The task here is to pick out, from 8 crystals that contain tungsten, one with a minimum direct gap of 1.38 eV to within 0.06 eV. The minimum direct gap is calculated one crystal after another, using LDA+U in VASP. The crystal structures were relaxed with r2SCAN beforehand.

The mean atomic mass is already known for each candidate:

\begin{tabular}{lr}
\hline
candidate & mean atomic mass (u) \\
\hline
CdWPb2O6 (Imm2) & 81 \\
WSnO5 (I4mm) & 55 \\
Sr2CdWO6 (Imm2) & 57 \\
Mg2CdWO6 (Imm2) & 44 \\
HfWO5 (I4mm) & 63 \\
TiWO5 (I4mm) & 45 \\
Zn2CdWO6 (Imm2) & 52 \\
ZrWO5 (I4mm) & 51 \\
\hline
\end{tabular}

Past results on crystals that contain tungsten point one way. A higher mean atomic mass usually comes with a larger minimum direct gap, and that helps decide what to try.

First candidate: TiWO5. Its minimum direct gap comes out at 0.77 eV.

The result is below the target, so the next candidate should have a higher mean atomic mass. WSnO5 has 55 u and comes out at 2.18 eV.

The last two results, joined by a straight line, point to a mean atomic mass of about 49 u. Among the candidates left, ZrWO5 is nearest, with 51 u, and gives 1.28 eV.

A straight line through the last two results puts the target at a mean atomic mass of about 51 u. Among the remaining candidates, Zn2CdWO6 comes nearest, at 52 u. It gives 1.39 eV.

That matches the target of 1.38 eV, and the search is done after four runs.